# Finding the biaxial strain in the (11-20) plane that gives AgBiSe2 (R-3m) the wanted in-plane stress

So here's the problem: for AgBiSe2 (R-3m), what biaxial strain in the (11-20) plane gives an in-plane stress of -2.48 GPa, to within 0.20 GPa? We'll work it out with PBEsol calculations in CP2K 2026.2. We can only run the calculation at a fixed set of settings, namely -2.4, -1.2, +1.2 and +2.4 %.

Starting at +2.4 %, the result is 2.06 GPa. The current value is too high. It is known that more stretching needs more tensile stress. Following that, the next setting is -1.2 %, with a result of -1.16 GPa.

If we draw a straight line through the last two runs, it reaches the target at about -2.7 %. The nearest setting we can use is -2.4 %, and that gives -2.46 GPa. So the result falls within the tolerance, and the search is finished after three runs.